At what pressure does NiSe (NiAs type) have a Fermi velocity of 4.214 ×10⁵ m/s, within 0.007 ×10⁵ m/s? This is determined by calculation, using r2SCAN in GPAW 26.7.0. The settings that can be calculated are 0, 2.5, 5 and 7.5 GPa. Values in between cannot be run.

Starting at 0 GPa, the value obtained is 4.077 ×10⁵ m/s. The initial run was made at a limit of the range, and its value is below the target. With only one side left to explore, the next run is 2.5 GPa. The result is 4.126 ×10⁵ m/s.

On a linear estimate the target lies at roughly 7.0 GPa, so the next run was at 7.5 GPa. It gives 4.214 ×10⁵ m/s. That is close enough to the target, and the search stops at this point.